## Search over biaxial strain in the (010) plane for a set volume per atom of W2MoO9 (Cmmm)

Target: a volume per atom of 14.858 Å³ for W2MoO9 (Cmmm), within 0.040 Å³. To get there, the biaxial strain in the (010) plane is changed and each run is calculated in CP2K 2026.2 with PBE. The available settings are -1, 0, +1 and +2 %, and no others can be run.

Beginning with 0 %, the value comes out at 15.133 Å³. Stretching a crystal usually gives it more volume. With the value too high, that points to −1 % as the next setting. Result: 14.879 Å³. This meets the target of 14.858 Å³. Search ends.